**Determination of the pressure at which Mg3ZnO4 (Pm-3m) attains a given density**

Calculations with r2SCAN in the unnamed plane-wave code are used to determine the pressure at which the density of Mg3ZnO4 (Pm-3m) equals 4.584 g/cm³, within 0.020 g/cm³. Calculations can be carried out at the following settings only: 0, 5, 10, 15 and 20 GPa.

The first run, at 0 GPa, gives 4.462 g/cm³. It is known that pressure raises the density. With the current value too low, the setting is therefore moved to 10 GPa, and 4.699 g/cm³ is obtained.

A straight-line estimate from the last two runs gives approximately 5.1 GPa. The nearest possible setting, 5 GPa, is taken, and a value of 4.585 g/cm³ results. Since this lies within the tolerance, no further run is needed.